# Screening crystals that contain silicon for a given Young's modulus

Among 11 crystals that contain silicon, one is sought whose Young's modulus equals 396 GPa within 10 GPa. Each candidate is calculated in turn with PET-MAD-S 1.6 in UPET. Earlier calculations give the volume per atom of each candidate, as listed in the following table.

```
candidate           volume per atom (Å³)
Y2Re4SiGeC2 (Amm2)                  15.7
Ta4SiC3 (P6_3/mmc)                  12.3
Si2Ge4SnPb (Pm)                     25.7
Hf3Si3N8 (R-3m)                     10.7
ZrTiSi2 (P2_1/m)                    16.3
V2W2Si5Ge3 (Pm)                     13.6
ZrHfSiGe (Pm)                       17.8
WMoSi4 (Cmme)                       13.3
Si2Sn (Imma)                        24.6
Si8Ge7C (C2)                        19.5
HfTaSi4 (P2_1/m)                    15.3
```

The choice is guided by earlier results for crystals that contain silicon, in which a larger volume per atom was mostly accompanied by a lower Young's modulus. Starting with Si8Ge7C, the search obtains a Young's modulus of 144 GPa. The result lies below the target, so the search turns to Ta4SiC3, whose volume per atom of 12.3 Å³ is smaller. Its calculated value is 284 GPa. Since the result is below the target, a crystal with a smaller volume per atom is chosen next. This is Hf3Si3N8, whose volume per atom is 10.7 Å³, and its result is 395 GPa. This is close enough to the target of 396 GPa, and the search among the crystals ends here.